Which of 10 crystals of space group R3 has a minimum direct gap of 2.874 eV, within 0.100 eV? To answer this, candidates are calculated one after another using PBE in the unnamed code.

Earlier calculations give the following values of volume per atom for the candidates.

| candidate | volume per atom (Å³) |
|---|---|
| Ge3Sn3N8 | 13.5 |
| YGa3O6 | 11.1 |
| Mg2TiGeO6 | 10.3 |
| ScAlGa2O6 | 10.1 |
| Li7NbO6 | 9.4 |
| MgZnSiGeO6 | 9.7 |
| Ti2ZnGeO6 | 11.4 |
| Li7BiO6 | 10.1 |
| LuSc3Al2Ga2O12 | 10.7 |
| HfTiInCuO6 | 12.1 |

Earlier results for crystals of space group R3 show that those with a larger volume per atom mostly have a smaller minimum direct gap, and this guides the choice of candidates. First to be calculated is Ti2ZnGeO6, with a minimum direct gap of 1.994 eV. With the value below the target, a candidate with a smaller volume per atom is needed, and LuSc3Al2Ga2O12 (10.7 Å³) gives 4.396 eV. Linear estimate from the last two results: volume per atom about 11.1 Å³. Closest remaining candidate: YGa3O6, at 11.1 Å³. Result: 2.854 eV. This is the crystal that was sought, and the search ends here.